The aim is to find the biaxial strain in the (0001) plane at which the maximum zone-centre phonon frequency without LO shift of In2CS (P3m1) reaches 528.9 cm⁻¹, within 0.4 cm⁻¹. This is determined from PBEsol calculations in GPAW. Only the following settings can be computed: -1, 0, +1 and +2 %.

The first run, at 0 %, gives 531.5 cm⁻¹.

Since the result is too high and the direction of change is unknown from one point, a run at +1 % is added. It yields 528.8 cm⁻¹. This is within the tolerance, and the search ends here.